## Target minimum direct gap for MgPb2SeS2 (P-3m1): search over biaxial strain in the (0001) plane

This search targets a minimum direct gap of 0.55 eV, within 0.01 eV, for MgPb2SeS2 (P-3m1), varying the biaxial strain in the (0001) plane. All runs use PBEsol in VASP 6.6.1. Runs can be performed at 0, +1, +2 and +3 %, and at no other setting.

At 0 %, the first run yields 0.69 eV. The first run used the extreme setting at one end of the available range, and its value was already too high. Only settings on one side of it could therefore bring the value down, and the next run used +2 %, which gave 0.59 eV. Linear estimation from the last two runs places the target near +2.8 %. The closest available setting, +3 %, gives 0.55 eV. This is within the tolerance, and the search was stopped after three runs.